**Finding the biaxial strain in the (11-20) plane that gives GaInAsN (P3m1) a target density**

We determine the biaxial strain in the (11-20) plane at which the density of GaInAsN (P3m1) reaches 6.003 g/cm³ within 0.007 g/cm³, using r2SCAN calculations in VASP. The accessible settings are limited to -1, -0.5, 0, +0.5 and +1 %.

At 0 %, the initial calculation yields 5.981 g/cm³. Because stretching a crystal usually lowers its density, a result that is too low points to −1 % as the next setting. This run gives 6.056 g/cm³. Next comes −0.5 %, the setting closest to the linear estimate of about −0.29 %. It gives 6.018 g/cm³. Since neither −0.5 % nor 0 % gives a result within the tolerance, no setting is found, even though these neighbours bracket the target of 6.003 g/cm³. The closest is −0.5 %, at 6.018 g/cm³. By linear interpolation, the target corresponds to about −0.30 %.